## On the pressure required for a given mean nearest-neighbour distance in CoPtW2 (Pmm2)

The aim is to find the pressure at which CoPtW2 (Pmm2) has a mean nearest-neighbour distance of 2.6621 Å, to within 0.0010 Å. Calculations were carried out with PET-MAD-S 1.6 in UPET. Calculations are available only at 0, 2, 4 and 8 GPa.

At 0 GPa, the initial calculation yields 2.6841 Å. The result up to this point is too high. Given that pressure usually brings the atoms closer together, the setting 4 GPa is taken next, and it gives 2.6730 Å. Fitting a straight line to the two most recent points suggests about 7.9 GPa. The closest setting that can be used is 8 GPa, where the result is 2.6624 Å. This value meets the target within the tolerance, and the search is therefore complete.